# The pressure at which WSe2 (P6_3/mmc) attains a specified lattice parameter c

This brief records a search for the pressure that brings the lattice parameter c of WSe2 (P6_3/mmc) to 12.42 Å, to within 0.03 Å, using PBE+D3(BJ) as implemented in GPAW. Calculations are available only at the following settings: 0, 1.5, 3 and 6 GPa.

Starting at 1.5 GPa, the value obtained is 12.57 Å. At this stage the result is too high. It is known that pressure usually shortens the lattice parameters. The search therefore moves to 6 GPa, where the value is 12.20 Å.

From the last two runs, a linear estimate puts the target at approximately 3.3 GPa. The nearest setting that can be used is 3 GPa, which gives 12.42 Å. This meets the target within the tolerance. The search concludes after three runs.